Band gap among crystals that contain gallium

Using PBE in GPAW, the band gap of 14 crystals that contain gallium is calculated one candidate at a time until one lies within 0.100 eV of 3.457 eV. The structures used here had been relaxed with PBEsol in a previous step.

Each candidate's mean atomic mass is known beforehand and is given here.

| candidate | mean atomic mass (u) |
|---|---|
| Ga5SbAs6 (Pmm2) | 76.66 |
| Ga6Sb2AsP3 (P1) | 69.14 |
| AlGa6InO12 (P1) | 37.61 |
| ZnGa2Te2Se2 (C2) | 88.28 |
| LaGaO3 (cubic perovskite) | 51.33 |
| GaCoRe2 (Heusler) | 125.27 |
| Al4GaAs2P3 (P1) | 42.04 |
| GaCuSeS (P3m1) | 61.08 |
| Ga3In5Sb4P4 (Pm) | 87.14 |
| Sc2GaAuGe2 (Pmm2) | 83.64 |
| GaBSbN (P3m1) | 54.08 |
| LaYGa2O6 (R32) | 46.33 |
| Al2GaSb3 (Imm2) | 81.49 |
| MgSc2Ga2CdO8 (Pm) | 35.29 |

Among crystals that contain gallium, a higher mean atomic mass has mostly gone with a smaller band gap in earlier results, and the search uses this as a guide. Starting with LaYGa2O6, the result is 3.915 eV. Above the target, the search moves to a higher mean atomic mass and takes GaBSbN (54.08 u). This gives 0.000 eV. A straight line through the last two results puts the target at a mean atomic mass of about 47.24 u. Of the remaining candidates, LaGaO3 comes nearest (51.33 u) and gives 3.424 eV. The crystal matches the target value 3.457 eV within the tolerance, which ends the search.